One candidate at a time, LDA calculations in SIESTA give the effective electron mass of 9 crystals that contain oxygen until one reaches 0.436 mₑ, within 0.020 mₑ. Candidates and their minimum direct gap, from earlier calculations:

| candidate | structure | minimum direct gap (eV) |
|---|---|---|
| Li8SnO6 | R-3 | 4.07 |
| ZnAl2SiO6 | I4/m | 2.04 |
| MgZn2CdO4 | R3m | 0.44 |
| Ga2O3 | R-3c | 3.08 |
| SrTaNO2 | P4mm | 0.64 |
| GeSb2O6 | P-31m | 1.69 |
| ZnGa2SiO6 | I4/m | 1.14 |
| ZrO2 | fluorite | 3.73 |
| GaAg2BiO4 | P-3m1 | 1.59 |

For crystals that contain oxygen, a larger minimum direct gap has mostly come with a larger effective electron mass in earlier results, and the choice uses this.

1. ZrO2 comes first, with an effective electron mass of 0.711 mₑ.
2. Above target, so GeSb2O6 is chosen for its smaller minimum direct gap of 1.69 eV. It yields 0.524 mₑ.
3. Joining the last two results by a straight line points to a minimum direct gap of roughly 0.73 eV. SrTaNO2 lies nearest with 0.64 eV and yields 0.425 mₑ.

The search ends here, after three runs. This crystal is the one sought.